Which of 15 films that contain zinc has a surface energy of 0.33 J/m², within 0.04 J/m²? To find out, we calculate the surface energy of one candidate after another with r2SCAN in VASP 6.6.1.

For each candidate, the mean nearest-neighbour distance is already known from previous calculations. The values are:

\begin{tabular}{lrrr}
\hline
candidate & crystal structure & film & mean nearest-neighbour distance (Å) \\
\hline
ZnPbSeS(10-10) & P6\_3mc & 6.8 Å & 2.49 \\
Zn2BeSeS2(010) & Imm2 & 11.1 Å & 2.19 \\
Zn2TeSe(11-20) & P3m1 & 4.2 Å & 2.42 \\
Na6ZnGe2(010) & C2/m & 10.4 Å & 2.76 \\
ZnSe(110) & zinc blende & 6.0 Å & 2.40 \\
MgZnTe2(11-20) & P3m1 & 6.6 Å & 2.64 \\
NaZnSb(100) & P4/nmm & 11.0 Å & 2.84 \\
Sr4MgZnN4(100) & Cmmm & 5.4 Å & 2.16 \\
MgZnSe2(110) & I-42d & 6.2 Å & 2.43 \\
ZnS(10-10) & wurtzite & 6.6 Å & 2.25 \\
MgZn2CdO4(010) & Amm2 & 4.0 Å & 1.94 \\
ZnCdHgTe3(11-20) & P3m1 & 4.5 Å & 2.67 \\
Zn2CdSeS2(100) & I-4m2 & 5.9 Å & 2.36 \\
ZnSiN2(11-20) & P3m1 & 9.1 Å & 1.76 \\
ZnCdSe2(11-20) & P3m1 & 8.3 Å & 2.46 \\
\hline
\end{tabular}

Among films that contain zinc, a larger mean nearest-neighbour distance has mostly gone together with a lower surface energy in earlier results. The search uses this as a guide. For Zn2BeSeS2(010), the first crystal calculated, the result is 0.57 J/m². The result lies above the target. We therefore move to a larger mean nearest-neighbour distance and calculate ZnS(10-10) (2.25 Å), which yields 0.48 J/m². Since the value is too high, the next candidate is Zn2CdSeS2(100), with a larger mean nearest-neighbour distance of 2.36 Å. Its result is 0.50 J/m². This does not follow the rule of thumb: Zn2CdSeS2(100) takes the result away from the target. Other factors besides the mean nearest-neighbour distance play a part, and the search goes on. To bring the value down, we go to a larger mean nearest-neighbour distance. The candidate MgZnSe2(110), at 2.43 Å, gives 0.51 J/m². For MgZnSe2(110) the value moved the wrong way, which shows that the mean nearest-neighbour distance is not the only factor. The search continues from here. To bring the value down, we go to a larger mean nearest-neighbour distance. The candidate ZnPbSeS(10-10), at 2.49 Å, gives 0.15 J/m². The result lies below the target. We therefore move to a smaller mean nearest-neighbour distance and calculate ZnCdSe2(11-20) (2.46 Å), which yields 0.29 J/m². This crystal is the one sought, and the search ends with six runs in total.